### Setting the pressure for a given volume per atom of PbSe (CsCl type)

The volume per atom of PbSe (CsCl type) is to be brought to 26.002 Å³, within 0.100 Å³, by choice of the pressure. Runs at several settings are calculated with SevenNet-l3i5 in SevenNet. Only the settings 0, 2, 4 and 6 GPa can be used for the runs.

First, 0 GPa is tried. This gives 26.876 Å³. Because pressure lowers the volume per atom, a value that is too high indicates on which side the next setting should lie. The setting 2 GPa was taken and yielded 25.991 Å³. 25.991 Å³ at 2 GPa is within the tolerance, so the target is met. By interpolation between runs, the exact value of 26.002 Å³ corresponds to about 1.98 GPa.